Sought: the share of As replaced by P at which the band gap of CdAs2 (I4_122) reaches 1.06 eV, within 0.03 eV. This is answered by calculations with HSE06@PBE in GPAW 26.7.0. A separate PBEsol relaxation preceded these calculations. The available settings are limited to 0, 25, 50, 75 and 100 %.

First, 100 % is tried, giving 1.45 eV. The result from the first run, made at one end of the settings, is too high. The search is thus confined to one side, and 50 % follows. The value obtained is 1.14 eV. The step went the right way and fell short, so 25 % is tried next. It gives 1.04 eV. This is close enough to the target. The search was completed in three runs.

A summary of every run is given below, in the order of execution.

\begin{tabular}{lr}
\hline
share replaced (\%) & band gap (eV) \\
\hline
100 & 1.45 \\
50 & 1.14 \\
25 & 1.04 \\
\hline
\end{tabular}